Among 9 crystals of space group P2/m that contain platinum, which one comes to a net spin moment per atom of 0.513 μB, within 0.040 μB? To find out, PBEsol calculations are run in VASP 6.6.1, one crystal at a time.

The table below collects the density of states near the Fermi level for every candidate, as found in earlier calculations.

```
candidate   DOS within 0.2 eV of the Fermi level (states/eV per atom)
FeNiPdPt                                                         0.99
CoNiPdPt                                                         1.33
CoPt                                                             1.06
Co4PdPt2Rh                                                       1.11
Fe4Ni5Pt                                                         0.78
Fe3NiPt3Ir                                                       0.78
NiPt7                                                            1.70
Fe3CoNiPt3                                                       0.76
CoCuPt2                                                          1.20
```

The choice is guided by a trend seen earlier for crystals of space group P2/m that contain platinum. Those with a higher density of states near the Fermi level mostly show a smaller net spin moment per atom. Candidate 1 is Fe3CoNiPt3. The calculation gives 1.486 μB. Since the value lies above the target, we take NiPt7, whose density of states near the Fermi level is higher at 1.70 states/eV per atom. Its result is 0.194 μB. That is below the target, so the next candidate has a lower density of states near the Fermi level: CoNiPdPt, at 1.33 states/eV per atom. It gives 0.807 μB. No crystal was found. Over three runs, the results narrowed the expected density of states near the Fermi level to the range from 1.33 states/eV per atom to 1.70 states/eV per atom, and the rule used for the search points to the same range. None of the remaining candidates has a density of states near the Fermi level there. CoNiPdPt came closest, with 0.807 μB.